### Locating the biaxial strain in the (001) plane that yields the required mean nearest-neighbour distance in SiGe (zinc blende)

The mean nearest-neighbour distance of SiGe (zinc blende) is calculated at several values of biaxial strain in the (001) plane with r2SCAN in the unnamed code, until it reaches 2.4040 Å to within 0.0010 Å. Calculations are available only at -1, -0.5, 0, +0.5 and +1 %.

The first run, at +1 %, gives 2.4116 Å. At this stage the result is too high. It is known that stretching a crystal usually moves its atoms apart, so the search moved to 0 %, which gave 2.4011 Å. On a linear estimate from the two latest runs, the target lies near +0.28 %. The nearest setting is +0.5 %, giving 2.4064 Å. The target of 2.4040 Å falls between the results of two adjacent settings, 0 % and +0.5 %, and no available setting lies between these. Neither result is within the tolerance. The best available is +0.5 %, giving 2.4064 Å, and a straight-line estimate places the target near +0.27 %.